# A crystal with a set shear modulus among crystals of two elements

Search among 10 crystals of two elements for a shear modulus of 69 GPa within 6 GPa, calculating one candidate at a time with rev-vdW-DF2 in CP2K. The mean nearest-neighbour distance of each candidate is known from earlier calculations.

```
candidate,structure,mean nearest-neighbour distance (Å)
GaIr3,Cu3Au type,2.733
TaSe2,CdI2 type,2.609
Ag3Au,Cu3Au type,2.910
Rb2O,antifluorite,2.940
InSe,R3m,2.689
ScB2,P6/mmm,2.045
ZrC,rock salt,2.345
AlNi,CsCl type,2.497
ScN,rock salt,2.248
WC,wurtzite,1.976
```

The choice is guided by earlier results for crystals of two elements: where the mean nearest-neighbour distance is larger, the shear modulus is mostly lower.

Beginning with InSe, the result is 14 GPa. The value lies below the target, and a candidate with a smaller mean nearest-neighbour distance is taken: ZrC (2.345 Å), which gives 169 GPa. Linear estimate from the last two results: mean nearest-neighbour distance about 2.567 Å. Closest remaining is TaSe2, at 2.609 Å, giving 29 GPa. By a straight line through the last two points, the target lies near 2.534 Å in mean nearest-neighbour distance. AlNi (2.497 Å) is nearest and gives 70 GPa. It is within tolerance, so this is the crystal sought.